There are 12 crystals of space group C222 to choose from. We want one whose transverse speed of sound is 1.676 km/s, within 0.200 km/s, and we calculate one candidate at a time with PET-MAD-S 1.6 in UPET 0.3.1.

The mean nearest-neighbour distance of each candidate has been calculated before. These results are collected below.

| candidate | mean nearest-neighbour distance (Å) |
|---|---|
| Sr2Au3PdGe4 | 2.731 |
| In8CuAg3 | 2.859 |
| ZnGa8Pt | 2.544 |
| In8CuAu | 2.748 |
| AlGa4InAs6 | 2.473 |
| TiNb2Si6 | 2.551 |
| V2H | 1.774 |
| TiTa2Si6 | 2.547 |
| TiV2Si6 | 2.480 |
| Al3AsP2 | 2.390 |
| SiGeSn2 | 2.793 |
| Ti2TaVSi8 | 2.499 |

In earlier results for crystals of space group C222, crystals with a larger mean nearest-neighbour distance mostly show a lower transverse speed of sound. The choice of candidate follows this trend.

First in line is In8CuAg3. The calculated transverse speed of sound is 1.300 km/s.

We are below the target, so the next crystal should have a smaller mean nearest-neighbour distance. SiGeSn2 fits, with 2.793 Å, and gives 1.575 km/s.

We are now within the tolerance, so this is the crystal the search was meant to find.